What we set out to find was the biaxial strain in the (0001) plane that brought the volume per atom of Zn5Hg2SeS6 (R3m) to 21.967 Å³ within 0.030 Å³, using PBE calculations in VASP. Only the settings -2.25, -1.5, -0.75 and 0 % are admissible for the calculations.

At 0 %, the starting point, the calculation gave 22.427 Å³. At this point the value was too high. We knew that stretching a crystal usually gives it more volume, so we moved to -1.5 %, which gave 21.978 Å³. That fell inside the tolerance, and we were done after two runs.